Which of 13 crystals that contain tungsten has a density of 6.3 g/cm³, within 0.4 g/cm³? Calculations with PBEsol in GPAW 26.7.0 answer this, one candidate at a time.

For guidance we have the mean atomic mass of each candidate, which is known in advance and given in the following table.

| candidate | structure | mean atomic mass (u) |
|---|---|---|
| Pd2W3Si4 | C2/m | 97.4 |
| Zr2WMoTe16 | I422 | 125.2 |
| W3MoC4 | Imm2 | 86.9 |
| WC2 | P6_222 | 69.3 |
| TiTaW5Mo | R3m | 155.5 |
| Li6WO6 | R-3 | 24.7 |
| ZrWO5 | Pm | 50.7 |
| WGeC2 | P3m1 | 70.1 |
| WMo2 | CdI2 type | 125.2 |
| AuW3 | Fm-3m | 187.1 |
| ZrTaAl12WMo | Pmm2 | 54.7 |
| WMo2C3 | P-6m2 | 68.6 |
| Nb3W | P2/m | 115.6 |

Previous calculations on crystals that contain tungsten indicate that the density is mostly higher where the mean atomic mass is higher. This relation, limited to crystals that contain tungsten, is used to choose the next candidate.

1. We begin with WMo2C3, for which the calculation gives 11.2 g/cm³.
2. Being too high, this points towards a lower mean atomic mass. The candidate Li6WO6, with a mean atomic mass of 24.7 u, gives 4.1 g/cm³.
3. On a linear estimate from the last two results, the target corresponds to a mean atomic mass of roughly 38.3 u. The closest remaining candidate is ZrWO5, at 50.7 u, which yields 6.2 g/cm³.

This is the crystal that was sought, and the search ends here.